A target surface energy among films that contain molybdenum

Among 10 films that contain molybdenum I want to find one with a surface energy of 2.96 J/m², within 0.03 J/m². The surface energy is computed with PBEsol in VASP for one candidate after another. Earlier calculations give me the mean nearest-neighbour distance for each candidate, as follows.

```
candidate	crystal structure	film	mean nearest-neighbour distance (Å)
Ti2MoSi6(001)	C222	13.0 Å	2.5397
MoSi2(001)	I4/mmm	15.7 Å	2.5563
Pt2Mo(001)	Immm	4.1 Å	2.7235
TaMo(110)	CsCl type	13.6 Å	2.7292
MoAs2(100)	C2/m	3.9 Å	2.5289
W2Mo3(100)	C2/m	10.5 Å	2.6490
Fe2MoB4(001)	Immm	6.3 Å	1.9390
WMo2Si6(001)	C222	13.2 Å	2.5063
Co2NiMo2Si4(11-20)	P3m1	3.7 Å	2.2747
Ta3Mo3N4(110)	P4mm	6.4 Å	2.0724
```

Earlier results for films that contain molybdenum show that those with a larger mean nearest-neighbour distance mostly have a higher surface energy. I use this to guide my choice.

Starting with MoAs2(100), I get 1.36 J/m². The value falls short, so I look for a larger mean nearest-neighbour distance and pick TaMo(110), at 2.7292 Å. Its result is 2.95 J/m². This is close enough to the target of 2.96 J/m², so I stop here with this crystal after two runs.